This section determines the biaxial strain in the (001) plane at which MnFeCoNi (Pmm2) has a density of 9.076 g/cm³, to within 0.020 g/cm³, using PET-OMat-S calculations in UPET. I could run the calculations only at the following settings: -1.6, -0.8, 0, +0.8 and +1.6 %.

At 0 %, the first calculation yielded 8.846 g/cm³.

The last result was too low, and because stretching a crystal usually lowers its density, the following run used -1.6 %. It returned 9.085 g/cm³.

I reached the target after two runs: -1.6 % gives 9.085 g/cm³.

Interpolating between the runs, exactly 9.076 g/cm³ would be reached at about -1.540 %.